The target is a minimum direct gap of 4.4 eV, within 0.2 eV. There are 13 crystals of space group C2/c to choose from. Candidates are calculated one by one, using HSE06@PBE in GPAW. The structures came from an earlier relaxation. That relaxation used PBE.

The table below shows the known mean atomic mass of each candidate.

```
candidate,mean atomic mass (u)
LiAuO2,59
TaNbH2O6,37
Ta2O5,63
Ga2Ge2O7,36
K3GaP2,41
Li2CO3,12
Ag3PO4,52
GaAuS3,73
MgSiO3,20
CO2,15
Y2GeO5,41
Hg2As3I,125
Li6Hf2Se7,63
```

The choice is guided by earlier results. In crystals of space group C2/c, the mean atomic mass and the minimum direct gap mostly move in opposite directions. A higher mean atomic mass points to a smaller minimum direct gap.

Start with Li2CO3. The calculation gives 7.4 eV.

The value is too high. The next crystal, Ag3PO4, has a higher mean atomic mass: 52 u. It gives 2.2 eV.

Draw a straight line through the last two results. It reaches the target near a mean atomic mass of 35 u. The closest remaining candidate is Ga2Ge2O7, with 36 u. Its result is 4.3 eV.

The search ends here. This crystal is the one sought.